For B2AsN (P-4m2), the biaxial strain in the (110) plane is sought that brings the strain normal to the plane to -0.26 %, within 0.05 %, using rSCAN calculations in VASP 6.6.1. No setting other than -1, -0.5, +0.5 and +1 % can be run.

The search starts at +1 %, which gives -0.49 %. The value so far is too low. Since a crystal that is stretched in a plane usually gets thinner across it, the next run uses -0.5 %, which gives 0.25 %. A straight line through the two latest results meets the target near +0.53 %, so the next run uses +0.5 % and gives -0.24 %. The value falls within the tolerance, and no further runs are needed.